# Tuning the lattice parameter c of Sc4GaIn (P-6m2) by varying the share of Sc replaced by Zr

A value of the share of Sc replaced by Zr is looked for at which the lattice parameter c of Sc4GaIn (P-6m2) lies within 0.0100 Å of 6.1704 Å. The calculations are done in VASP with PBE. The choice of settings is limited, since a run can be set up only at 0, 25, 50, 75 and 100 %.

The search is started at 100 %, where 5.9646 Å is obtained. A value that is too low was found at the first setting, which lies at the edge of the available range. All remaining candidates are on one side of it. 75 % is therefore chosen, and the result is 6.0211 Å.

If a straight line is drawn through the last two results, the target is reached at about 9 %. The run is made at the nearest available setting, 0 %, and gives 6.2111 Å. A linear estimate from the last two runs puts the target at about 16 %. Since the nearest setting that can be used is 25 %, the next run is made there. It gives 6.1635 Å. The result is close enough to the target, 6.1704 Å, and no further runs are needed. In total, four runs were made.